### The share of Mg replaced by Ga at which MgBe3 (P-6m2) reaches the wanted density

The question was at which share of Mg replaced by Ga the density of MgBe3 (P-6m2) reaches 3.40 g/cm³, to within 0.10 g/cm³. I've tried to answer it with PBEsol calculations in the unnamed code. We can run at 0, 33.3, 66.7 and 100 %, but not at anything in between or beyond those.

The first run, at 0 %, gave 1.85 g/cm³.

The first run used a setting at one end of the range, and its result was too low. That leaves only the settings on one side, so I tried 33.3 % next, which gave 2.49 g/cm³.

A straight line through the last two runs reaches the target at about 81 %. The nearest available setting is 66.7 %, which gave 3.06 g/cm³.

Fitting a straight line to the last two runs points to about 87 %. The run at 100 %, as close to that as the settings allow, gave 3.66 g/cm³.

None of the available settings gets within the tolerance. The target of 3.40 g/cm³ sits between the results for 66.7 % and 100 %, adjacent settings, and the better of them is 100 % with 3.66 g/cm³. A linear interpolation suggests the target would be reached at about 86 %.

For reference, here are all the runs described above, in the order I did them.

| share replaced (%) | density (g/cm³) |
|---|---|
| 0 | 1.85 |
| 33.3 | 2.49 |
| 66.7 | 3.06 |
| 100 | 3.66 |